Calculations with PBE in VASP were used to find the biaxial strain in the (100) plane giving ZnCd2Te2Se (Imm2) a minimum direct gap of 0.38 eV, within 0.02 eV. No runs were possible between or beyond the listed settings, which were 0, +1, +2 and +3 %.

At 0 %, the first run gave 0.48 eV. After the first run at an extreme setting gave a value that was too high, the search was limited to settings on one side. The result for +1 % was 0.38 eV. This was close enough to 0.38 eV, and the search was closed after two runs.